We searched 10 crystals that contain lutetium for a formation energy of -1.6205 eV/atom (tolerance 0.1000 eV/atom), calculating one candidate after another with SCAN in VASP 6.6.1.

The mean nearest-neighbour distance of each candidate is already known from earlier calculations:

| candidate | structure | mean nearest-neighbour distance (Å) |
|---|---|---|
| LuScAl2O6 | P2_1/c | 1.84 |
| KLuZr2O6 | Pmm2 | 2.09 |
| LuScAl2Se6 | P2_1/c | 2.49 |
| LaLuO3 | R-3c | 2.22 |
| LuYAl2O6 | R32 | 1.94 |
| CsLuCdSe3 | Cmcm | 2.82 |
| LuAuSn | half-Heusler | 2.83 |
| Lu3TlC | Pm-3m | 2.56 |
| RbLuAsI | R3m | 3.04 |
| LuScAl2S6 | P2_1/c | 2.35 |

Going by earlier results for crystals that contain lutetium, candidates with a larger mean nearest-neighbour distance should mostly have a higher formation energy, so the choice is made on that basis.

Starting with LuScAl2O6, we obtain -3.4386 eV/atom. Since the value falls short, we chose LuScAl2Se6, with a larger mean nearest-neighbour distance of 2.49 Å, and obtained -1.2992 eV/atom. The last two results, taken on a straight line, point to a mean nearest-neighbour distance near 2.39 Å. Next is LuScAl2S6, closest at 2.35 Å. It gives -1.6010 eV/atom. So this is the one, and the search is complete after three runs.